The task: find which of 9 crystals of space group Imm2 reaches a maximum instantaneous d-shell moment of 1.50 μB, within 0.02 μB, calculating one candidate at a time with PBEsol+DMFT in w2dynamics. The crystal structures come from an earlier relaxation with PBEsol. The DMFT results are for the paramagnetic state at 600 K. Known values of maximum lasting d-shell moment from earlier calculations:

| candidate | max. lasting moment of a d shell (μB) |
|---|---|
| TiTaWC3 | 0.1 |
| ZrWMoN3 | 0.2 |
| TiTaSiC3 | 0.1 |
| TiTaVC3 | 0.2 |
| MnCoSn2 | 2.7 |
| ZrTiNbN3 | 0.1 |
| ZrCrMoN3 | 0.6 |
| ZrHfTiN3 | 0.1 |
| ZrVMoN3 | 0.2 |

For crystals of space group Imm2, earlier results link a larger maximum lasting d-shell moment to a larger maximum instantaneous d-shell moment in most cases, which guides the choice of candidate. The first result, for ZrWMoN3, is 1.69 μB. The value is too high, so TiTaWC3 is tried next for its smaller maximum lasting d-shell moment of 0.1 μB. It gives 1.51 μB. This crystal is the one looked for, found after two runs.